# Finding the share of In replaced by Ga that gives In6Te2Se3S (single layer) the lattice parameter a I want

The question is at which share of In replaced by Ga the lattice parameter a of In6Te2Se3S (single layer) reaches 6.692 Å, within 0.020 Å, and PBEsol calculations in the unnamed code are used to find it. Keep in mind that the available settings are limited to 0, 16.7, 66.7, 83.3 and 100 %.

Starting at 100 %, the calculation yields 6.606 Å. The first run used the setting at the very end of the range, and its result was too low, so the search continued with the settings on the only side left, beginning with 83.3 %. It gave 6.684 Å. That meets the target within the tolerance, so we can stop here.